## TiO2 (rutile): setting the density by share of Ti replaced by Hf

This entry tracks a search over share of Ti replaced by Hf for TiO2 (rutile). The target is a density of 6.8 g/cm³ within 0.3 g/cm³, and each run uses r2SCAN+D3(BJ) in the unnamed plane-wave code. Only 0, 25, 50, 75 and 100 % are available as settings for the runs.

First run at 75 %: 8.2 g/cm³. The value lies above the target. Since one run cannot tell which direction helps, a second is made at 25 %, with 5.7 g/cm³.

Fitting a straight line to the last pair of runs points to about 47 %. At 50 %, the nearest setting on offer, the result is 7.0 g/cm³. This meets the tolerance. Search finished.